Finding the pressure that gives GaAs (rock salt) a chosen volume per atom

We want to find the pressure at which GaAs (rock salt) has a volume per atom of 18.61 Å³, within 0.04 Å³. To find it, we use calculations with PBE+D3(BJ), carried out in the unnamed code. Calculations are available only at the following settings: -2, 0, 0.3, 0.7, 1.5, 3, 5, 7.5 and 10 GPa.

The search begins at 1.5 GPa, where the result is 18.43 Å³.

The value so far is too low. Since pressure lowers the volume per atom, the next setting should lie on the side this indicates, so we try 0.3 GPa. It gives 18.70 Å³.

Taking the last two runs and joining them with a straight line, we expect the target at roughly 0.70 GPa. The closest available setting, 0.7 GPa, gives 18.61 Å³.

The result lies within the tolerance, so no further runs are needed.

The table below lists all of these runs in the order in which they were made.

| pressure (GPa) | volume per atom (Å³) |
|---|---|
| 1.5 | 18.43 |
| 0.3 | 18.70 |
| 0.7 | 18.61 |